### Finding the pressure that gives H11C16N3 (P-1) a target lattice parameter c

The question is which pressure brings the lattice parameter c of H11C16N3 (P-1) to 8.5090 Å within 0.0200 Å. I calculate this with r2SCAN+D3(BJ) in the unnamed plane-wave code. Only the settings 0, 1, 2 and 3 GPa can be calculated here.

My first run is at 0 GPa and yields 8.8343 Å. Because pressure usually shortens the lattice parameters and the current value is too high, the next setting to try is 1 GPa. It gives 8.6782 Å. The last two runs, joined by a straight line, point to about 2.1 GPa. I take 2 GPa as the nearest setting and obtain 8.5700 Å. From a straight line through the last two points, the target should lie at about 2.6 GPa. The closest setting I can use is 3 GPa, and it gives 8.5025 Å. It meets the target of 8.5090 Å within the tolerance, so I made no further runs.